**A search over biaxial strain in the (001) plane for a target density of states near the Fermi level of Si5Ge2C3 (I-4m2)**

The question here is which biaxial strain in the (001) plane gives Si5Ge2C3 (I-4m2) a density of states near the Fermi level of 0.222 states/eV per atom, within 0.008 states/eV per atom. We calculate the density of states near the Fermi level with r2SCAN, using VASP. Our runs are limited to the settings -3, -1.5, 0, +1.5 and +3 %.

At 0 %, our first run yields 0.168 states/eV per atom. This is too low, and one run does not show which way to move, so we make a second run at +3 %. It gives 0.061 states/eV per atom. The last two runs suggest, by a straight line, that the target lies at about -1.5 %. We therefore run at -1.5 %, the closest available choice, and get 0.182 states/eV per atom. A linear estimate from the last two points puts the target at about -3.0 %. The closest setting available is -3 %, and it yields 0.219 states/eV per atom. This lies within the tolerance of the target, so the search ends after four runs.

To keep track of the steps, the table below sets out every run in the order in which it happens.

```
strain (%),DOS within 0.2 eV of the Fermi level (states/eV per atom)
0,0.168
3,0.061
-1.5,0.182
-3,0.219
```